The maximum zone-centre phonon frequency without LO shift of Mg3ZnTe4 (P-43m) is to be brought to 269.8 cm⁻¹, within 0.7 cm⁻¹, by choice of the biaxial strain in the (111) plane. Runs at several settings are calculated with r2SCAN in the unnamed plane-wave code. Runs can be performed at the following settings only: 0, +1.5, +3 and +4.5 %.

A starting run at 0 % yields 275.1 cm⁻¹.

Too high a value was returned by the first run, made at an extreme setting. This left settings on a single side, of which +1.5 % was taken next. It gave 269.6 cm⁻¹. Since the tolerance is satisfied, the search stops at this point, after two runs.